Task: find the biaxial strain in the (010) plane that gives Ti3Al5 (Pmmm) a mean nearest-neighbour distance of 2.760 Å, within 0.002 Å. The answer comes from PBEsol calculations done in Quantum ESPRESSO. A run can be set up at 0, +1, +2 and +3 %, but not at any other setting.

A first run at 0 % gives 2.741 Å.

So far the result is too low. It is known that stretching a crystal usually moves its atoms apart. This points to +1 % as the next setting, which gives 2.760 Å. This result is close enough to the target, so no further run is needed.